### Searching over number of layers for a target band gap in GaInSe2 (R3m)

The aim here is to find the number of layers that gives GaInSe2 (R3m) a band gap of 1.046 eV, within 0.050 eV. I ran the calculations with PBE+D3(BJ) in GPAW. The available settings are 1, 2, 3 and 4 layers. No runs are possible between or beyond these values.

I began with a run at 1 layer and got 1.612 eV.

Starting from the extreme setting gave a result above the target, so there was only one direction left to go. I moved to 2 layers, and the result was 1.024 eV. So 2 layers is the setting I was looking for: it gives 1.024 eV. The search ended after two runs.